# Searching tungsten vacancies in crystals that contain sulfur for a given defect formation energy

Among 14 tungsten vacancies in crystals that contain sulfur we look for a crystal whose defect formation energy is 5.64 eV to within 0.06 eV. Each candidate is calculated separately with PBE+D3(BJ), using GPAW. For each candidate, the table lists the outward shift of the neighbours obtained in earlier calculations.

```
candidate  crystal structure                                                                  defect  mean outward shift of neighbours (Å)
NbWS4                  P-6m2                                             W vacancy, cell of 23 atoms                                  0.04
NbW3Se3S5                 Cm                      W vacancy (next to 5 S and 1 Se), cell of 23 atoms                                  0.02
W4TeS7                  P3m1                               W vacancy (site 3 of 4), cell of 35 atoms                                  0.00
W3MoSe6S2                 Pm                               W vacancy (site 1 of 3), cell of 23 atoms                                 -0.01
TaWSe2S2               P-6m2                                             W vacancy, cell of 23 atoms                                  0.05
W4Se3S5                   Pm                               W vacancy (site 2 of 4), cell of 23 atoms                                 -0.03
WMoS4                  P-6m2                                             W vacancy, cell of 23 atoms                                  0.00
WMoTe2S2               P-6m2  W vacancy, −0.75% biaxial strain in the (0001) plane, cell of 23 atoms                                  0.04
WMoTeS3                 P3m1                                             W vacancy, cell of 23 atoms                                 -0.04
WMoSeS3                 P3m1                               W vacancy (site 1 of 2), cell of 35 atoms                                  0.03
WSeS                   P-3m1                                             W vacancy, cell of 23 atoms                                 -0.03
W4Se5S3                 P3m1                               W vacancy (site 2 of 4), cell of 35 atoms                                 -0.01
WMoSe2S2                P3m1                              W vacancy (next to 6 Se), cell of 35 atoms                                 -0.10
TaWS4                  P-6m2                                             W vacancy, cell of 23 atoms                                  0.04
```

Among tungsten vacancies in crystals that contain sulfur, earlier results show a common trend: the larger the outward shift of the neighbours, the higher the defect formation energy, in most cases. This trend directs the search. The first candidate is the W vacancy in WMoSe2S2. Its defect formation energy comes out as 4.88 eV. The result is below the target. The next candidate should have a larger outward shift of the neighbours, and the W vacancy in WMoTeS3 (outward shift of the neighbours -0.04 Å) gives 3.39 eV. Against the rule of thumb, the W vacancy in WMoTeS3 lies further from the target than the previous candidate. Factors other than the outward shift of the neighbours also play a part. The search continues. A candidate with a larger outward shift of the neighbours should bring the value up. The next one is the W vacancy in TaWSe2S2, whose outward shift of the neighbours is 0.05 Å, and it gives 6.04 eV. The value is too high. Moving to a smaller outward shift of the neighbours, we calculate the W vacancy in WMoSeS3, whose outward shift of the neighbours is 0.03 Å, and obtain 6.41 eV. The result for the W vacancy in WMoSeS3 moved away from the target, contrary to the rule of thumb. The outward shift of the neighbours is therefore not all that determines the result. The search continues. A candidate with a smaller outward shift of the neighbours should bring the value down. The next one is the W vacancy in W3MoSe6S2, whose outward shift of the neighbours is -0.01 Å, and it gives 5.00 eV. Since the value falls short of the target, we turn to a crystal with a larger outward shift of the neighbours, the W vacancy in NbW3Se3S5 (0.02 Å). Its result is 5.67 eV. This matches the target of 5.64 eV within the tolerance. The crystal sought has been found.